This search uses PBEsol in VASP 6.6.1 to find out at which biaxial strain in the (10-10) plane the volume per atom of CaIn2 (P6_3/mmc) comes to 26.567 Å³, within 0.030 Å³. For this, the options are 0, +0.5, +1 and +1.5 %, with nothing outside that list.

We start at 0 %, which gives 26.192 Å³. The current value is too low. It is known that stretching a crystal usually gives it more volume, so +1 % is the sensible next setting. It gives 26.559 Å³. This is close enough to 26.567 Å³, and the search ends.